### Candidates for a given net spin moment per atom among crystals of space group R-3m that contain nitrogen

Among 11 crystals of space group R-3m that contain nitrogen, a crystal with a net spin moment per atom of 1.323 μB, within 0.030 μB, is sought. Candidates are calculated one after the other with PBEsol in VASP 6.6.1.

The following table lists the density of states near the Fermi level of the candidates, taken from earlier calculations.

| candidate | DOS within 0.2 eV of the Fermi level (states/eV per atom) |
|---|---|
| CrMoN2 | 0.64 |
| Mn2NF | 0.75 |
| TiCrN2 | 0.31 |
| TaCrN2 | 0.48 |
| ZrCoN2 | 0.62 |
| Hf3Cr2N5 | 0.26 |
| ZrCrN2 | 0.21 |
| VGeN2 | 0.46 |
| NbCrN2 | 0.51 |
| Fe4N | 1.05 |
| CrWN2 | 0.54 |

The selection is guided by a trend seen in earlier results for crystals of space group R-3m that contain nitrogen: where the density of states near the Fermi level is higher, the net spin moment per atom is mostly larger as well. A first calculation was made for Mn2NF, giving 0.958 μB. To bring the result up, a candidate with a higher density of states near the Fermi level is needed. The next calculation is for Fe4N, with a density of states near the Fermi level of 1.05 states/eV per atom, and gives 1.309 μB. This is the crystal that was looked for, and no further candidates are examined. In total, two runs were required.